A crystal with a band gap of 2.609 eV, within 0.070 eV, was searched for among 10 crystals that contain phosphorus. To this end, the band gap was computed with VASP 6.6.1, using PBE0, for one candidate at a time. The crystal structures had been relaxed beforehand with r2SCAN. The candidates are listed below together with their known mean atomic mass.

\begin{tabular}{lrr}
\hline
candidate & structure & mean atomic mass (u) \\
\hline
Ga2In2SbAsP2 & Cm & 78.5 \\
Al5As3P2 & Imm2 & 42.2 \\
Al3GaP4 & Cm & 34.3 \\
In7As6P & R3 & 91.7 \\
Al4Sb3P & Pmm2 & 63.0 \\
InB2PN2 & P3m1 & 32.6 \\
ScAl2GaP4 & Pm & 36.6 \\
AlIn4As3P2 & Cm & 77.3 \\
GaIn5P6 & P-4m2 & 69.1 \\
In3As2P & I-4m2 & 87.5 \\
\hline
\end{tabular}

Among crystals that contain phosphorus, a higher mean atomic mass has been found in earlier results to go mostly with a smaller band gap, and the selection was guided accordingly.

1. The first candidate was AlIn4As3P2, for which a band gap of 1.754 eV was obtained.
2. This result is too low, so a crystal with a lower mean atomic mass was chosen next: Al5As3P2, whose mean atomic mass is 42.2 u. It gave 2.690 eV.
3. Since the value exceeded the target, Al4Sb3P, with a higher mean atomic mass of 63.0 u, was calculated next, yielding 2.015 eV.

The search did not yield the wanted crystal. According to the rule followed and the results collected, its mean atomic mass should lie between 42.2 u and 63.0 u. No candidate that remains untried has a mean atomic mass in this interval. The closest result was obtained for Al5As3P2, for which 2.690 eV was computed.